**The share of Zn replaced by Hg at which ZnS (zinc blende) attains a prescribed transverse speed of sound**

This section seeks the share of Zn replaced by Hg for which ZnS (zinc blende) attains a transverse speed of sound of 1.894 km/s, allowing a deviation of 0.070 km/s. The transverse speed of sound is calculated with PBEsol using VASP 6.6.1. Runs were possible at 0, 25, 50, 75 and 100 % only, and the discussion below is confined to these settings.

As a starting point, the calculation at 0 % gives 2.865 km/s. The value obtained at the extreme setting used first is too high. This leaves only the settings on one side to be examined, beginning with 25 %, for which the calculation gives 2.283 km/s. The straight line defined by the last two results crosses the target at roughly 42 %. The run at 50 %, the nearest setting, gives 1.942 km/s. The result agrees with the target of 1.894 km/s to within the tolerance, so no further runs are required.

The runs described above are collected in the table below, in the order in which they were carried out.

```
share replaced (%)	transverse speed of sound (km/s)
0	2.865
25	2.283
50	1.942
```